The minimum direct gap of crystals that contain sulfur and a search for a chosen value

Among 8 crystals that contain sulfur, I searched for the one whose minimum direct gap is 0.614 eV, with a tolerance of 0.090 eV. I calculated the minimum direct gap for each candidate in turn using vdW-DF-cx in SIESTA 5.4.2.

I started from the known mean atomic mass of the candidates, listed below.

| candidate | structure | mean atomic mass (u) |
|---|---|---|
| HfSeS | P2/m | 97 |
| SrS | rock salt | 60 |
| GaInS2 | P-6m2 | 62 |
| Be3CdTe2S2 | R3m | 57 |
| Zn3Cd5Se7S | R3m | 84 |
| LiLaSO | P4/nmm | 48 |
| Mg5Zn3Se7S | R3m | 56 |
| MgZn4Se2S3 | R3m | 54 |

My choice was guided by a trend in earlier results for crystals that contain sulfur: those with a higher mean atomic mass mostly have a smaller minimum direct gap.

The search started with Mg5Zn3Se7S, whose minimum direct gap turned out to be 1.704 eV. The value was too high. I therefore picked Zn3Cd5Se7S, with a higher mean atomic mass of 84 u, and got 0.644 eV. This crystal matches the target of 0.614 eV within the tolerance, which ended my search.